We search among 15 crystals that contain hafnium for one with a Debye temperature of 575.6 K within 20.0 K, computing one candidate at a time with PBEsol in the unnamed code. Each candidate comes with a known mean atomic mass, as listed here:

```
candidate	mean atomic mass (u)
ZrHf2C2N (P3m1)	81.0
Hf2GeSn (R3m)	137.1
HfTiSe4 (P2_1)	90.4
Hf3NbN4 (Cmmm)	85.6
HfCu2Si2 (I4/mmm)	72.4
HfSnO4 (Pmn2_1)	60.2
HfTi2VN4 (Pmm2)	47.6
Ca3Zr2HfN6 (C2/m)	47.1
ZrHfGe2O8 (I-4m2)	45.2
HfMnIrGe (F-43m)	124.6
SrCaHf2O6 (Fm-3m)	58.1
HfMoSi4 (P4/mmm)	64.5
HfTiC (R3m)	79.5
HfTiPb2N4 (Pmc2_1)	87.1
HfTa3C4 (P4/mmm)	96.2
```

Among crystals that contain hafnium, a higher mean atomic mass has mostly gone together with a lower Debye temperature in earlier results, and the search makes use of this.

1. We begin with HfTi2VN4 and find 669.8 K.
2. The result lies above the target. We move to a higher mean atomic mass and choose HfMoSi4 (64.5 u), which yields 574.2 K.

This crystal matches the target of 575.6 K, and the search stops after two runs.